The question is which of 12 crystals that contain gallium has a minimum direct gap of 2.68 eV, to within 0.10 eV. The minimum direct gap is calculated for one candidate at a time with GPAW 26.7.0 at the HSE06@PBE level. Before these calculations, the structures were relaxed using r2SCAN+D3(BJ).

Each candidate's mean atomic mass is known from the outset and appears in the table that follows.

```
candidate	structure	mean atomic mass (u)
GaSe	P6_3mc	74
Ga5InSe6	Cm	78
AlGa2BP4	Pmm2	38
Ga2In6Te3Se5	Pm	100
GaB3PN3	Pmm2	22
AlGa2BN4	Pmm2	29
GaSe	R3m	74
Ga2In2Se3S	Cm	80
GaB5N6	P-62m	17
GaB3AsN3	Pmm2	27
Ga2In2SeS3	Cm	68
Al2Ga2Se3S	P3m1	58
```

The choice is guided by earlier results for crystals that contain gallium, in which the minimum direct gap is mostly smaller where the mean atomic mass is higher.

First in line is GaB3AsN3, with a calculated minimum direct gap of 1.80 eV.

This is too low, so a crystal with a lower mean atomic mass is taken next: GaB5N6, whose mean atomic mass is 17 u. It gives 5.26 eV.

Joining the last two results by a straight line suggests a mean atomic mass near 24 u. Among those left, GaB3PN3 (22 u) is the nearest and gives 2.62 eV.

The result agrees with the target of 2.68 eV to within the tolerance, so this crystal is the one required.